Question: for which biaxial strain in the (001) plane is the maximum zone-centre phonon frequency without LO shift of Zn2Si (antifluorite) equal to 253.82 cm⁻¹, within 0.40 cm⁻¹? I settle it with calculations at the LDA level in the unnamed code. For the calculations, I am limited to -2, -1, 0, +1 and +2 %.

I start at 0 %, which gives 258.55 cm⁻¹. Since the result is too high and a single run shows no direction, I add a run at -2 %. It yields 270.70 cm⁻¹.

The straight line through the last two runs crosses the target at about +0.8 %. I therefore calculate at +1 %, the nearest setting, which yields 255.09 cm⁻¹. The last step went the right way but not far enough, so I go on to +2 %. It gives 252.88 cm⁻¹. No setting meets the tolerance. +1 % and +2 % are neighbours and bracket the target of 253.82 cm⁻¹, yet both miss it. I take +2 % as the closest, with 252.88 cm⁻¹, and note that linear interpolation puts the target at about +1.6 %.